The static permittivity of BaTiO3 (R3m) is to reach 35.3 within 0.7. The strain along [0001] under uniaxial stress needed is found by calculations with PBE in VASP. Of all settings, only -2, -1, 0, +1 and +2 % can be used for runs.

Run 1 at 0 %: 31.5. The result is too low, but a single run does not give the direction. At −2 %: 39.6. The last two runs, joined by a straight line, put the target near −0.9 %. At −1 %, the closest setting available: 35.0. The search is complete after three runs, as this result lies within tolerance.